# Finding the biaxial strain in the (001) plane that gives BaTiO3 (P4mm) a chosen electronic permittivity

The question here is at which biaxial strain in the (001) plane the electronic permittivity of BaTiO3 (P4mm) reaches 5.99, within 0.02. I answered it with PBEsol calculations in Quantum ESPRESSO. Runs are possible only at the following settings: -1.5, -0.75, 0, +0.75 and +1.5 %.

The first run, at 0 %, gives 6.18. This value is too high. One run does not show which way to go. So a second run is made at +1.5 %. It gives 6.37. A straight line through the last two runs reaches the target at about −1.50 %. The nearest available setting is −1.5 %. It gives 5.99. The result matches 5.99 within the tolerance. So the search stops after three runs.

The next table summarizes the runs. Each row is one run, in the order it was made.

| strain (%) | electronic relative permittivity |
|---|---|
| 0 | 6.18 |
| 1.5 | 6.37 |
| −1.5 | 5.99 |